Question: at which strain along [100] under uniaxial stress does the maximum zone-centre phonon frequency without LO shift of YScSi2O7 (C2) reach 1068.13 cm⁻¹, within 3.00 cm⁻¹? We answer this with PBEsol calculations in VASP 6.6.1. Runs are only possible at -1, 0, +1 and +2 %.

Run 1 is at +1 % and gives 1036.19 cm⁻¹. The result lies below the target. A second run at 0 % should show the direction. It gives 1053.45 cm⁻¹.

The last two runs suggest, by a straight line, a setting of about −0.9 %. The closest we can use is −1 %. It gives 1069.72 cm⁻¹. This matches 1068.13 cm⁻¹ within the tolerance. No further runs are needed.

The table below lists every run described above, in the order it was made.

```
strain (%),"max. phonon at Γ, no LO shift (cm⁻¹)"
1,1036.19
0,1053.45
-1,1069.72
```